**Mean nearest-neighbour distance of Nb (bcc) as a function of share of Nb replaced by In**

The target is a mean nearest-neighbour distance of 2.9147 Å ± 0.0100 Å for Nb (bcc). The required share of Nb replaced by In is found from PBEsol runs in VASP 6.6.1. Calculations are available only at 0, 25, 50, 75 and 100 %.

Starting at 0 % gives 2.8312 Å.

The first run, at an extreme setting, gave a value too low, so only settings on one side remain. 50 % is next and gives 2.9079 Å. With this result within tolerance, the search for 2.9147 Å ends.